**Finding the biaxial strain in the (001) plane that gives AlSb (zinc blende) the wanted mean nearest-neighbour distance**

The question here is what biaxial strain in the (001) plane brings the mean nearest-neighbour distance of AlSb (zinc blende) to 2.7121 Å, to within 0.0020 Å. Calculations with PBE in CP2K answer it. Calculations were possible at 0, +1, +2 and +3 %, and at no other settings.

At 0 % the result is 2.6988 Å.
Stretching a crystal usually moves its atoms apart. Given that the value is too low, +1 % is the sensible next setting, and it gives 2.7085 Å.
Right direction, not far enough yet. Going on to +2 % gives 2.7183 Å.
This search ends without a match. The target, 2.7121 Å, falls between the results for the neighbouring settings +1 % and +2 %, and neither is close enough. +1 % comes nearest, with 2.7085 Å. A linear estimate puts the target at roughly +1.4 %.